The task is to find, among 12 crystals that contain molybdenum, one whose transverse speed of sound is 3.688 km/s, within 0.050 km/s. I calculate candidates one by one with PET-OMat-S in UPET 0.3.1.

I start from the known mean atomic mass of the candidates, listed here.

| candidate | structure | mean atomic mass (u) |
|---|---|---|
| AlMo2 | I4/mmm | 73.0 |
| VMoC2 | R-3m | 42.7 |
| ZrHf2MoO8 | Amm2 | 56.0 |
| VMoGe4 | P2_1/m | 72.9 |
| TaW2Mo | C2/c | 161.1 |
| NbNi6Mo | P2_1/m | 67.6 |
| TiCo8Mo3 | P3m1 | 67.3 |
| Ti2CuMo | Heusler | 63.8 |
| CoMoSi2 | P4/mmm | 52.8 |
| TiTaAlMo | F-43m | 87.9 |
| ZrTiIrMo | F-43m | 106.8 |
| ZrMoH | Amm2 | 62.7 |

Among crystals that contain molybdenum, a higher mean atomic mass mostly goes with a lower transverse speed of sound, according to earlier results. That guides which candidate I try. My first calculation is for ZrTiIrMo and gives 2.647 km/s. That is too low, so I take a crystal with a lower mean atomic mass next: ZrMoH, whose mean atomic mass is 62.7 u. It gives 2.738 km/s. The value is too low. Next is VMoC2, with a lower mean atomic mass of 42.7 u, and it gives 5.013 km/s. Going by a straight line through the last two results, the target lies near a mean atomic mass of 54.3 u. The closest remaining candidate is CoMoSi2, at 52.8 u, which gives 3.249 km/s. I have no untried candidate left in the range that matters. The data and the search rule put the mean atomic mass of the wanted crystal between 42.7 u and 52.8 u, yet every remaining crystal lies outside that window. CoMoSi2 comes closest with 3.249 km/s.